The task: find the pressure at which BaAl4 (I4/mmm) has a volume per atom of 22.6 Å³, within 0.1 Å³. We use PET-MAD-S 1.6 in UPET for each run. Pick from 0, 2, 4 and 8 GPa. Those are the only settings we can run.

First run: at 0 GPa, we get 23.6 Å³. With the value too high, we look to what we know: pressure lowers the volume per atom. This points to 2 GPa, which gives 22.8 Å³.

The last step helped but did not reach the target. We go further, to 8 GPa. It gives 21.0 Å³. The target lies between the results at 2 GPa and 8 GPa. So the next run is at 4 GPa, between the two. It gives 22.1 Å³. The target of 22.6 Å³ is bracketed by 2 GPa and 4 GPa, which are neighbouring settings. Both results still fall outside the tolerance. We report 2 GPa as the closest, with 22.8 Å³. If we draw a straight line between the two results, the target sits at about 2.6 GPa.